At which biaxial strain in the (001) plane does the mean nearest-neighbour distance of AlHO2 (Pmn2_1) come to 1.361 Å, within 0.001 Å? We answer this with PBEsol calculations in Quantum ESPRESSO. Calculations are only available at the following settings: -1.5, 0, +1.5 and +3 %.

We start at 0 %, which gives 1.357 Å. With the value too low at this point, the physics helps: stretching a crystal usually moves its atoms apart. Following that, the next setting is +1.5 %, which gave 1.363 Å. The search ends without a match. Results for 0 % and +1.5 %, two neighbouring settings, fall on either side of 1.361 Å, and neither is close enough. The nearest is +1.5 %, which gave 1.363 Å. Interpolating linearly between them gives about +1.0 % for the target.